Calculations with PBEsol in VASP determine at which share of Si replaced by C the mean nearest-neighbour distance of Si (P6_3/mmc) reaches 2.322 Å, to within 0.040 Å. The accessible settings are limited to 0, 25, 50, 75 and 100 %.

Run one, at 75 %: 1.624 Å. This is too low, and a single run does not show which way to go. A second run at 25 % gives 1.922 Å. The step helped but did not reach the target. A run further on, at 0 %, yields 2.349 Å. Result: 0 %, giving 2.349 Å, which meets the target after three runs.

For reference, the full set of runs follows in chronological order.

| share replaced (%) | mean nearest-neighbour distance (Å) |
|---|---|
| 75 | 1.624 |
| 25 | 1.922 |
| 0 | 2.349 |